The task is to identify which of 11 crystals of two elements has a mean nearest-neighbour distance within 0.0400 Å of 1.9221 Å, calculating the mean nearest-neighbour distance with PBEsol in VASP for one candidate at a time. Known values of mean atomic mass for all candidates:

| candidate | structure | mean atomic mass (u) |
|---|---|---|
| NiRu | P-3m1 | 80 |
| PtSi | zinc blende | 112 |
| FeRu | P4/mmm | 78 |
| OsP4 | P2_1/c | 63 |
| Si3N4 | I-43d | 20 |
| NiB | Cmcm | 35 |
| NaSi2 | P4_132 | 26 |
| VO2 | I4_1/amd | 28 |
| NbAs2 | I4/mmm | 81 |
| LuBr2 | fluorite | 112 |
| BaS | zinc blende | 85 |

The search draws on a trend seen earlier for crystals of two elements: a higher mean atomic mass mostly comes with a larger mean nearest-neighbour distance. The search begins with Si3N4, which gives 1.7477 Å. Below target, so the search moves to NiB, with a higher mean atomic mass (35 u), and obtains 1.9360 Å. This is the crystal the search was looking for.